Candidates: 10 crystals of three elements. Target mean nearest-neighbour distance: 2.749 Å, within 0.030 Å. Method: PBE in SIESTA, one candidate at a time.

The mean atomic mass of all candidates is already at hand:

| candidate | structure | mean atomic mass (u) |
|---|---|---|
| Na3ZrF8 | Cmcm | 26.0 |
| Tl3AsSe4 | I-43m | 125.5 |
| KMnS2 | C2/c | 39.5 |
| W3P2C | R32 | 104.2 |
| Cs2GeI6 | Fm-3m | 122.2 |
| In3CoCu | P3m1 | 93.4 |
| NbVO4 | I-4m2 | 34.6 |
| Rb2CrF6 | Fm-3m | 37.4 |
| Si11Ge3C2 | Cm | 34.4 |
| AlCuSn | I4mm | 69.7 |

Earlier results cover crystals of three elements. In these, the mean nearest-neighbour distance is mostly larger where the mean atomic mass is higher. The search uses this as a guide.

Candidate one is Na3ZrF8. Result: 2.091 Å. The result falls short of the target. So the search moves to a higher mean atomic mass, picking In3CoCu (93.4 u). The result is 2.664 Å. Linear estimate for the mean atomic mass: about 103.4 u. Nearest remaining candidate: W3P2C, at 104.2 u. Result: 2.361 Å. The rule of thumb fails for W3P2C. The result moved away from the target. The mean atomic mass is only a partial guide. A candidate with a higher mean atomic mass should bring the value up. The next one is Tl3AsSe4, whose mean atomic mass is 125.5 u, and it gives 2.753 Å. This crystal fits the requirement. No further candidates are needed.